Selection of a crystal with a given density from crystals that contain silicon

Target: density of 2.4 g/cm³, tolerance 0.3 g/cm³. Candidates: 11 crystals that contain silicon. Method: PET-OMat-S. Program: UPET. Calculations are made one candidate at a time. Known values of mean atomic mass for all candidates:

```
candidate	structure	mean atomic mass (u)
Ni5Pt3Si2Ge2	P3m1	90.01
FeCo3Si2	P3m1	48.14
MnRh2Si	I4/mmm	72.21
TiSi2O6	C2	22.23
SiGeP2	Cm	40.67
Al8Si5B	R-3m	26.22
Zr2HfWSi4	Pm	82.14
Cr2Co2SiGe	P-6m2	53.76
ScAlSi	P-6m2	33.34
ZrSi2SnC2	P3m1	48.35
Si7GeSn2	Cm	50.66
```

Earlier results for crystals that contain silicon show that those with a higher mean atomic mass mostly have a higher density. This guides the choice of candidates.

The first candidate is Ni5Pt3Si2Ge2. Its density is 11.1 g/cm³. Since the value exceeds the target, the search moves to a lower mean atomic mass. TiSi2O6, at 22.23 u, gives 2.4 g/cm³. This crystal is the one sought, and the search ends.